## HfSnS4 (P-4m2): choosing the pressure to obtain a given lattice parameter a

We seek the pressure at which HfSnS4 (P-4m2) attains a lattice parameter a of 4.365 Å, within 0.004 Å, using PBE calculations in CP2K 2026.2. Calculations are, however, available only at 0, 1.5, 3 and 6 GPa, so the answer must be drawn from these settings alone.

We begin at 0 GPa, which gives 4.384 Å. 3 GPa is the setting taken next. The reasoning is straightforward: the value is at present too high, and pressure usually shortens the lattice parameters. At 3 GPa the calculation gives 4.346 Å. Drawing a straight line through the two most recent results, one expects the target at roughly 1.5 GPa. At 1.5 GPa, the nearest available setting, the value is 4.365 Å. With the target met to within the tolerance, nothing further is required.